## Adjustment of the band gap of AlBiO3 (cubic perovskite) by pressure

At which pressure does the band gap of AlBiO3 (cubic perovskite) come to 1.65 eV, to within 0.01 eV? Calculations with PBEsol in VASP 6.6.1 are used to answer this. Calculations are available only at the following settings: 0, 2, 4, 6 and 8 GPa.

Starting at 4 GPa, the value obtained is 1.59 eV. Being too low, this value calls for a second run, since the direction cannot be inferred from one point. At 2 GPa the result is 1.56 eV. From the last two runs, a linear estimate puts the target at about 8.0 GPa. Of the settings available, 8 GPa lies closest, and there the result is 1.66 eV. The target is thus met at 8 GPa, with a value of 1.66 eV. The search took three runs.